Here we search for the pressure that gives AlAs (zinc blende) a density of 3.811 g/cm³, within 0.010 g/cm³. Each run is a calculation with PBE+D3(BJ) in Quantum ESPRESSO 7.5. Only the settings 0, 2, 4 and 6 GPa can be used for the runs, so we have to pick from this list.

Our first run is at 0 GPa. It gives 3.712 g/cm³. Our result is too low, so we need to move the setting. We know that pressure raises the density. That points us to 4 GPa, which gives 3.900 g/cm³.

The linear estimate from the last two runs is about 2.1 GPa. The closest setting we can use is 2 GPa, which gives 3.810 g/cm³. That is close enough to the target of 3.811 g/cm³, so the search stops here after three runs.